# Searching crystals that contain scandium for a wanted effective hole mass

Using SCAN in VASP 6.6.1, the effective hole mass was calculated for one candidate at a time, to find which of 8 crystals that contain scandium reaches 0.474 mₑ, within 0.030 mₑ. The crystal structures were relaxed beforehand with PBEsol, a different method from the one used for the values here.

Previous calculations already provide the minimum direct gap for all candidates. They are collected in the table.

| candidate | structure | minimum direct gap (eV) |
|---|---|---|
| Sc3Al2N5 | R-3m | 2.0 |
| ScAlN2 | R-3m | 1.9 |
| YScN2 | R-3m | 1.0 |
| Sc3Ga2N5 | R-3m | 2.0 |
| ScInO3 | R-3 | 3.6 |
| ScAlO3 | R-3 | 5.1 |
| Y2ScGaN4 | R3m | 1.8 |
| Sc3In2N5 | R-3m | 2.3 |

Earlier results for crystals that contain scandium show that those with a larger minimum direct gap mostly have a larger effective hole mass. This guides the choice of the next candidate.

The first candidate is Sc3Ga2N5, whose effective hole mass comes out at 0.653 mₑ. Above the target, so the search turns to a smaller minimum direct gap. For ScAlN2, with a minimum direct gap of 1.9 eV, the result is 0.461 mₑ. That matches the target of 0.474 mₑ, and the search ends with this crystal.